# The surface energy of films that contain copper: locating a target value

Which crystal has a surface energy of 1.7 J/m², within 0.1 J/m²? There are 9 films that contain copper to choose from. We calculate the surface energy for one at a time, with PET-MAD-S 1.6 in UPET.

The table lists the mean nearest-neighbour distance for each candidate. These values come from earlier calculations.

| candidate | crystal structure | film | mean nearest-neighbour distance (Å) |
|---|---|---|---|
| Cs4CuRhC4(11-20) | P-3m1 | 11.2 Å | 2.133 |
| CuAu2Pt3(100) | C2/m | 8.6 Å | 2.654 |
| CdCuGe(010) | Ima2 | 6.3 Å | 2.541 |
| TiCu(100) | P4/nmm | 10.9 Å | 2.560 |
| CuSe(110) | zinc blende | 3.8 Å | 2.274 |
| Cu2Pt(100) | C2/m | 4.0 Å | 2.488 |
| CuO(101) | P4_2/mmc | 5.1 Å | 1.827 |
| CuAuSnBi(11-20) | P3m1 | 4.4 Å | 2.589 |
| CuBS2(110) | I-42d | 3.5 Å | 1.916 |

For films that contain copper, earlier results link the two properties: a larger mean nearest-neighbour distance mostly comes with a higher surface energy. This tells us which candidate to try. We start with CuO(101). The result is 0.7 J/m². We are too low. A crystal with a larger mean nearest-neighbour distance should help. CuSe(110) has 2.274 Å and gives 0.5 J/m². For CuSe(110) the value moved the wrong way. The rule of thumb fails here. The mean nearest-neighbour distance alone does not decide the result. We continue. We are too low. A crystal with a larger mean nearest-neighbour distance should help. CuAu2Pt3(100) has 2.654 Å and gives 1.7 J/m². This matches the target of 1.7 J/m², so this crystal is the answer.